### Adjustment of thickness of a film with (10-10) faces to reach a set work function for V2AlC (P6_3/mmc)

This search determined the thickness of a film with (10-10) faces at which the work function of V2AlC (P6_3/mmc) equalled 4.333 eV within 0.020 eV, using PBEsol in the unnamed plane-wave code. The runs were restricted to the following settings: 5, 7.5, 10 and 12.5 Å.

A first calculation at 7.5 Å yielded 4.035 eV.

The result was too low, and by itself it could not show the direction to take. A run at 5 Å followed and gave 4.327 eV.

This lay within the tolerance, and no further settings were tried.